Tuning the width of the top valence band of MoS2 (P6_3/mmc) by isotropic strain

For MoS2 (P6_3/mmc), I need the isotropic strain that brings the width of the top valence band to 1.86 eV, within 0.01 eV. The runs use PBEsol in the unnamed plane-wave code. The available settings are 0, +0.6, +1.2, +1.8 and +2.4 %, and nothing in between.

Starting point 0 %. Result: 1.88 eV. I started at one end of the available settings and the value was too high. Every remaining setting lies on one side. With +0.6 % the value is 1.85 eV.

This result is within the tolerance, so no further runs are needed. By interpolation, I estimate 1.86 eV at about +0.400 %.